Target: a lattice parameter c of 7.790 Å for LiAgSi2B2 (P-3m1), within 0.020 Å. The pressure is varied in WC runs with GPAW 26.7.0. We can run at 0, 1.5, 3, 4.5 and 6 GPa only.

The search starts at 0 GPa, which gives 7.876 Å.
The value so far is too high. Since pressure usually shortens the lattice parameters, the next run uses 1.5 GPa, which gives 7.778 Å.
That is close enough to the target of 7.790 Å, and the search stops after two runs.
Interpolation between the runs puts exactly 7.790 Å at about 1.32 GPa.